At which share of Co replaced by Cu does the volume per atom of Co5IrWMo (Amm2) come to 12.05 Å³, within 0.01 Å³? Calculations with r2SCAN in VASP give the answer. Keep in mind that runs exist for 0, 20, 60, 80 and 100 % only.

The search begins with a run at 20 %. The result is 12.08 Å³. That is too high, and one run alone does not show which way to go, so a second run is made at 60 %. It gives 12.63 Å³. This step took us away from the target, so we go to the other side, to 0 %. The result is 12.05 Å³. This meets the target within the tolerance. In total the search took three runs.